We have 14 gallium-doped crystals, and we want to find one with a substitution energy of 0.41 eV, within 0.04 eV. The substitution energy is calculated with PBE in GPAW, one candidate at a time. The following table gives one value per candidate: its change in volume per atom, as found in earlier calculations.

| candidate | crystal structure | defect | change in volume (%) |
|---|---|---|---|
| ZnCdSeS | R3m | Ga-doped, cell of 28 atoms | 1.576 |
| Si3Ge4 | R3m | Ga-doped, cell of 42 atoms | 0.129 |
| SiGe3Sn2 | P3m1 | Ga-doped, cell of 24 atoms | -1.985 |
| Si7Ge | Pm | Ga-doped, cell of 32 atoms | 0.477 |
| SiGe | zinc blende | Ga-doped, cell of 32 atoms | 0.511 |
| SnGeSiC | R3m | Ga-doped, cell of 32 atoms | -0.421 |
| LiAg2 | P-3m1 | Ga-doped, cell of 27 atoms | -0.001 |
| Si3Sn | R3 | Ga-doped, cell of 24 atoms | -1.806 |
| Nb2AlC | P6_3/mmc | Ga-doped, cell of 32 atoms | -0.064 |
| GeSnC2 | P3m1 | Ga-doped, cell of 32 atoms | 0.247 |
| VSiC2 | P3m1 | Ga-doped, cell of 36 atoms | 1.163 |
| Li2ZnSnS4 | I-4 | Ga-doped, cell of 32 atoms | -1.540 |
| Co4SiGe3 | R3 | Ga-doped, cell of 32 atoms | 0.788 |
| Si8GeSn | R3m | Ga-doped, cell of 40 atoms | -1.252 |

Earlier calculations on gallium-doped crystals show a trend that guides our choice: crystals of this kind with a larger change in volume per atom mostly have a higher substitution energy.

First we take Ga-doped Si8GeSn, for which the substitution energy is -0.36 eV. Too low. So the next pick has a larger change in volume per atom. Ga-doped Co4SiGe3, with 0.788 %, gives 0.41 eV. Because this result is within the tolerance, this crystal is the one we were looking for.